One by one, 14 crystals of space group P-4m2 can be calculated with MACE-MPA-0 in MACE. The question is which of them has a shear modulus of 27 GPa, within 3 GPa. The table shows the volume per atom for every candidate, taken from earlier calculations.

```
candidate      volume per atom (Å³)
FeNi3Pt4                     13.656
HfMo2SnO8                    10.948
SiSnC2                       13.290
TiCo3Pt3Mo                   13.781
Cu2SO                        13.947
TaNb2Co8Mo                   12.601
NbSi3C4                      11.389
ZrHfSi4Sn2O16                11.091
Ti2MnAl2FePt2                13.825
LiMg2In2Ir3                  16.421
Pt2NCl                       15.979
Ta5NbSb2                     18.551
Mn2Ni3Pd3                    13.451
Ga2SbAs                      26.723
```

Earlier results for crystals of space group P-4m2 show that those with a larger volume per atom mostly have a lower shear modulus. This guides the choice of the next candidate.

The search starts with Ti2MnAl2FePt2, whose shear modulus turns out to be 61 GPa. The result lies above the target. We move to a crystal with a larger volume per atom, Ta5NbSb2 (18.551 Å³), and get 80 GPa. Contrary to the rule of thumb, Ta5NbSb2 lands further from the target, a sign that volume per atom alone does not decide the outcome. We go on. Since the result is too high, the search turns to Ga2SbAs, whose volume per atom is larger at 26.723 Å³. Its result is 27 GPa. This crystal meets the target, and the search stops here.